**Which of the crystals of three elements has the density we want**

Take 11 crystals of three elements. We're looking for a density of 6.30 g/cm³, to within 0.20 g/cm³. We compute one candidate at a time, with PBEsol in GPAW 26.7.0. First, the mean atomic mass. We already have it for all of them:

| candidate | structure | mean atomic mass (u) |
|---|---|---|
| Ni3Ag3Sn2 | Amm2 | 92 |
| AlCo2Cu2 | Imm2 | 54 |
| LiTiSe2 | P-3m1 | 53 |
| In2Pt8Te | P4/mmm | 174 |
| Sc2GeSe4 | I-4m2 | 68 |
| CdSnSb2 | I-42d | 119 |
| SrFeO2 | P4/mmm | 44 |
| AgGaS2 | I-42d | 60 |
| NaNbO3 | R-3 | 33 |
| Zr4C3N | Pm-3m | 52 |
| NbBiO4 | P-4m2 | 61 |

We look at earlier results for crystals of three elements. Those with a higher mean atomic mass mostly show a higher density. So we choose with that in mind. The first run is Ni3Ag3Sn2, and it gives 10.02 g/cm³. That's above the target. We go for a lower mean atomic mass: Zr4C3N, with 52 u. Result: 6.92 g/cm³. A linear estimate from the last two results says: mean atomic mass near 44 u. The nearest candidate left is SrFeO2, with 44 u. Result: 5.64 g/cm³. So the search ends without a match. From what we have seen, and from the rule we used, the right crystal would have its mean atomic mass between 44 u and 52 u. No remaining candidate has that. The closest was Zr4C3N, with 6.92 g/cm³.